### Finding a wanted surface energy among films that contain tantalum

Among 11 films that contain tantalum, we look for a surface energy of 3.118 J/m², give or take 0.100 J/m². The candidates are calculated one after another using r2SCAN+rVV10 in the unnamed code.

Earlier work has given us the mean nearest-neighbour distance for all candidates, shown in the following table.

| candidate | crystal structure | film | mean nearest-neighbour distance (Å) |
|---|---|---|---|
| SrTa2O6(10-11) | P-31m | 10.4 Å | 1.966 |
| TaWC(11-20) | P3m1 | 4.6 Å | 2.079 |
| TaGaO4(010) | P2/c | 11.2 Å | 1.893 |
| YTaO4(110) | C2/c | 4.7 Å | 1.933 |
| Ta3WMo2(110) | P4/mmm | 9.0 Å | 2.727 |
| Ta2Ni3(110) | P4/nmm | 8.9 Å | 2.481 |
| LiTaO3(11-20) | R3c | 10.4 Å | 1.887 |
| LaTaO4(010) | P2/c | 17.0 Å | 1.986 |
| TaWMo(100) | I4mm | 6.4 Å | 2.615 |
| Zr2TaSiC4(11-20) | P3m1 | 8.5 Å | 2.004 |
| TaVO5(010) | P2_1/m | 5.6 Å | 1.763 |

Earlier results give us a hint for films that contain tantalum. Those whose mean nearest-neighbour distance is larger mostly have a surface energy that is higher, so we pick candidates with that in mind.

We start with TaWC(11-20), whose surface energy comes out as 3.892 J/m².

Since the result is above the target, we pick a crystal with a smaller mean nearest-neighbour distance, namely LiTaO3(11-20) (1.887 Å). It gives 1.624 J/m².

Drawing a straight line through the two latest results suggests a mean nearest-neighbour distance of about 2.013 Å. The closest remaining candidate is Zr2TaSiC4(11-20) (2.004 Å), which gives 1.769 J/m².

This search ends without a hit. The guiding rule, together with the three runs made, suggests a mean nearest-neighbour distance somewhere from 2.004 Å to 2.079 Å, yet every candidate left to try sits outside that range. The nearest value came from TaWC(11-20), at 3.892 J/m².